Search over 10 crystals of space group Cm for an effective hole mass of 0.251 mₑ, to within 0.020 mₑ. Calculations: r2SCAN in the unnamed plane-wave code, one crystal at a time. These calculations use geometries relaxed earlier with PBE. Earlier calculations already give the minimum direct gap of every candidate. Listed below.

```
candidate   minimum direct gap (eV)
GaAlN2                          3.2
GaAlSb2                         0.6
GaAlAs2                         1.3
Si2SnC3                         1.6
Al2Ga3InN6                      2.1
In8TeSeS6                       1.8
GaAlP2                          1.9
Zn4Te2SeS                       1.4
Al3Ga2BN6                       3.7
AlGa2In3P6                      1.2
```

Within crystals of space group Cm, earlier results suggest that a larger minimum direct gap mostly means a larger effective hole mass. Candidates picked with that in mind. Started with GaAlN2. Its effective hole mass comes out at 0.661 mₑ. That is above the target. Moved to a smaller minimum direct gap with In8TeSeS6, at 1.8 eV. Result: 0.862 mₑ. The result for In8TeSeS6 runs counter to the rule and away from the target, which shows the minimum direct gap is not all that matters. The search goes on. Since the last result is too high, tried GaAlSb2 (a smaller minimum direct gap, 0.6 eV) and got 0.135 mₑ. Going to a larger minimum direct gap because the value is too low: AlGa2In3P6, minimum direct gap 1.2 eV, result 0.264 mₑ. This is the crystal sought (target 0.251 mₑ). Search stopped after four runs.